For BaPb3 (R-3m), the biaxial strain in the (0001) plane is sought at which the strain normal to the plane equals 0.65 % to within 0.10 %. The runs use PET-OMat-S in UPET. Calculations can be done at -1.6, -0.8, +0.8 and +1.6 % and at no other setting.

The first value, obtained at −1.6 %, is 1.32 %.

It is known that a crystal that is stretched in a plane usually gets thinner across it. With the current value too high, the search continues at +0.8 %, which yields −0.59 %.

By a linear estimate from the last two runs, the target lies at about −0.76 %. The next run is at −0.8 %, the nearest available setting, and gives 0.66 %.

This agrees with 0.65 % to within the tolerance, and the search is complete.